# Finding the thickness of a film with (100) faces that gives Ta2AsP (Imm2) the wanted mean nearest-neighbour distance

Calculations with GPAW at the PBEsol level are employed to determine the thickness of a film with (100) faces at which the mean nearest-neighbour distance of Ta2AsP (Imm2) equals 2.4777 Å within 0.0001 Å. It should be kept in mind that the available settings are limited to 5, 6.7, 8.4 and 10.1 Å.

The search begins at 10.1 Å, where the result is 2.4904 Å.

A value that is too high at the very end of the range leaves only the settings on one side to be tried, and the search accordingly moved to 6.7 Å, where the result was 2.4777 Å. The result is therefore close enough to the target, and the search concluded after two runs.